# Matching a required minimum direct gap within crystals that contain aluminium

The search covers 16 crystals that contain aluminium and seeks a minimum direct gap of 2.2 eV, within 0.1 eV. The minimum direct gap of each candidate is calculated separately with PBE in CP2K. The crystal structures used in these calculations had previously been relaxed with PBEsol. Each candidate's mean atomic mass is known in advance and appears in the following table.

```
candidate,structure,mean atomic mass (u)
Sc2AlBiO6,R3,42.2
Al2Ga3InP6,P-4m2,47.0
NaAlTe2,I4/mcm,76.3
Al2Ga3InN6,P31m,38.5
AlPO4,P-42_1m,20.3
Al6GaN7,R3m,23.5
AlGaIn2N4,P3m1,47.8
ScAlN2,C2/m,25.0
Al6SbAs3P2,P31m,47.5
ScAlCu2O4,P312,32.9
Sc5AlN6,Cm,28.0
AlCuBrN,I2_12_12_1,46.1
Al5GaAs6,P3m1,54.5
AlInBN3,Cm,32.4
AlIn3N4,Pm,53.4
Sc3AlInN5,Cm,34.7
```

Among crystals that contain aluminium, a higher mean atomic mass mostly goes with a smaller value of minimum direct gap, according to earlier results. The search makes use of this.

Starting with AlGaIn2N4, the minimum direct gap is found to be 0.4 eV.

To raise the value, the next candidate is AlPO4, with a lower mean atomic mass of 20.3 u. Its result is 3.8 eV.

From a linear estimate, the target corresponds to a mean atomic mass of about 33.2 u. The search continues with ScAlCu2O4, whose mean atomic mass of 32.9 u is nearest, and obtains 2.2 eV.

With this result the search for a crystal matching 2.2 eV is complete.